### The share of Ga replaced by In at which AlGa3O6 (R3) reaches a target band gap

This section records a search for the share of Ga replaced by In that brings the band gap of AlGa3O6 (R3) to 2.97 eV, with a tolerance of 0.07 eV. All runs use PBE in VASP. Calculations are available only at the following settings: 0, 33.3, 66.7 and 100 %.

Starting at 66.7 %, the result is 1.94 eV. Too low so far. To find out which way to move, a second run is made at 100 %, and it yields 1.56 eV. The step went the wrong way. A run on the other side, at 0 %, yields 3.00 eV. That is close enough to 2.97 eV, and no further runs are made. In total three runs were needed.